**Density of CdPbTeSe (R3m) versus pressure: search for a target value**

We search for the pressure that brings the density of CdPbTeSe (R3m) to 8.52 g/cm³, within 0.05 g/cm³, using r2SCAN calculations in VASP. Only the settings 0, 2, 4 and 8 GPa are accessible to the calculations.

Starting at 0 GPa, the result is 7.62 g/cm³. As the value is too low and pressure raises the density, the next run uses 2 GPa. The result is 7.89 g/cm³.

The last two runs, joined by a straight line, point to about 6.7 GPa. The nearest setting, 8 GPa, gives 8.55 g/cm³. The result meets the target of 8.52 g/cm³ within tolerance, so the search stops here, after three runs.

All runs described above, in the order performed:

| pressure (GPa) | density (g/cm³) |
|---|---|
| 0 | 7.62 |
| 2 | 7.89 |
| 8 | 8.55 |